One by one, 10 crystals with the fluorite structure are calculated with PET-MAD-S 1.6 in UPET, with the goal of finding a mean nearest-neighbour distance of 2.89 Å within 0.04 Å.

The table below lists the mean atomic mass of each candidate, which is already known.

```json
[
  {"candidate": "CaF2", "mean atomic mass (u)": 26.02},
  {"candidate": "SiPb2", "mean atomic mass (u)": 147.49},
  {"candidate": "SrF2", "mean atomic mass (u)": 41.87},
  {"candidate": "GePb2", "mean atomic mass (u)": 162.34},
  {"candidate": "ZrBr2", "mean atomic mass (u)": 83.68},
  {"candidate": "HfH2", "mean atomic mass (u)": 60.17},
  {"candidate": "PtSn2", "mean atomic mass (u)": 144.17},
  {"candidate": "BeF2", "mean atomic mass (u)": 15.67},
  {"candidate": "BaF2", "mean atomic mass (u)": 58.44},
  {"candidate": "MgF2", "mean atomic mass (u)": 20.77}
]
```

Earlier results give a useful pointer here: among crystals with the fluorite structure, those with a higher mean atomic mass tend, in most cases, to have a larger mean nearest-neighbour distance as well.

1. The first candidate is BaF2, and its mean nearest-neighbour distance comes out as 2.68 Å.
2. As the value is too low, the next candidate should have a higher mean atomic mass. For ZrBr2, with 83.68 u, the calculation gives 2.90 Å.

The search thus ends with this crystal, which matches the target of 2.89 Å within the tolerance. In total it took two runs.